# Finding the biaxial strain in the (001) plane that gives Ti3NbO8 (C2/m) a chosen maximum atomic spin moment

At which biaxial strain in the (001) plane does the maximum atomic spin moment of Ti3NbO8 (C2/m) come to 0.08 μB, within 0.01 μB? This is answered with PBE in CP2K. Values can be obtained at -0.75, 0, +0.75 and +1.5 %, but not in between.

The first setting is +0.75 %. It gives 0.18 μB. The result is too high, but one run cannot show which way to move. A second run at +1.5 % gives 0.21 μB. This step went in the wrong direction. A run on the other side, at 0 %, gives 0.15 μB. The value moved toward the target but did not reach it. So the next run is at -0.75 %, further along. It gives 0.09 μB. This lies close enough to the target of 0.08 μB. The search stops after four runs.

All runs described above are collected in the following table. They appear in the order of calculation.

```
strain (%)  max. spin moment of an atom (μB)
0.75                                    0.18
1.5                                     0.21
0                                       0.15
-0.75                                   0.09
```